The aim is to find the biaxial strain in the (001) plane at which the mean nearest-neighbour distance of GaNi2Cu2Ag3 (Pmmm) reaches 2.6184 Å, within 0.0006 Å. Calculations with PET-OMat-S in UPET 0.3.1 are used to answer this. Only the settings -3, -2, -1 and 0 % were available for the runs.

We start at 0 %, where the calculation yields 2.6124 Å. The opening run sat at one end of the available settings, and the value it produced was too low. The remaining candidates all lie on one side, so -1 % comes next. Its result is 2.6185 Å. The value is close enough to the target, and the search ends after two runs.